We searched 12 crystals of three elements for a Debye temperature of 391.67 K (tolerance 10.00 K), calculating one candidate after another with PET-OMat-S in UPET 0.3.1.

Earlier calculations give the mean nearest-neighbour distance of each candidate:

```
candidate,mean nearest-neighbour distance (Å)
TaNb4N5 (C2/m),2.18
TiMoN2 (R-3m),2.13
FeCoNi2 (P4mm),2.47
Mg4TeSe3 (P-43m),2.64
Fe2NiPt (P4/mmm),2.60
Cu3AgPt2 (P3m1),2.62
SmBiTe (P4/nmm),3.21
VCr3Te6 (R-3),2.72
ZrMoN2 (P312),2.23
CaGa2C2 (P2/m),2.12
MgPt2W (P4/mmm),2.79
Mn2Fe3Pt3 (Pmm2),2.48
```

The choice is guided by earlier results for crystals of three elements: in these, a larger mean nearest-neighbour distance usually comes with a lower Debye temperature.

Starting with Mg4TeSe3, we obtain 225.95 K.

That is too low, so next is a crystal with a smaller mean nearest-neighbour distance: ZrMoN2, at 2.23 Å. It gives 605.17 K.

A linear estimate from the last two points suggests a mean nearest-neighbour distance near 2.46 Å. The closest remaining candidate is FeCoNi2, at 2.47 Å, giving 432.34 K.

From the last two runs, a linear estimate points to a mean nearest-neighbour distance of about 2.53 Å. Mn2Fe3Pt3, with 2.48 Å, is closest among the rest and yields 394.86 K.

So this is the one, and the search is complete after four runs.